### A crystal with a set minimum direct gap among crystals of space group I-42m that contain oxygen

One at a time, 13 crystals of space group I-42m that contain oxygen are calculated with r2SCAN in VASP until one reaches a minimum direct gap of 1.334 eV, within 0.100 eV. The table lists the formation energy for each candidate, taken from earlier calculations.

```
candidate	formation energy (eV/atom)
KGe2BiO6	-1.617
ScTi2AuO6	-2.688
SrCaHf2O6	-3.718
SrCaTi2O6	-3.477
BaAl2SnO6	-2.617
Al2SnPbO6	-2.239
SrCaZr2O6	-3.606
BaTiAl2O6	-3.008
Zn2AgBO4	-1.661
Rb3VO8	-1.448
BaCaHf2O6	-3.701
LaYGa2O6	-2.971
Zn3CdO4	-1.519
```

Earlier results for crystals of space group I-42m that contain oxygen show that a higher formation energy mostly goes with a smaller minimum direct gap. This guides the choice. The first candidate is SrCaTi2O6, with a minimum direct gap of 2.599 eV. The value exceeds the target, which points to a higher formation energy. BaAl2SnO6, with -2.617 eV/atom, gives 1.376 eV. That matches the target of 1.334 eV, so this is the crystal sought. The search ends after two runs.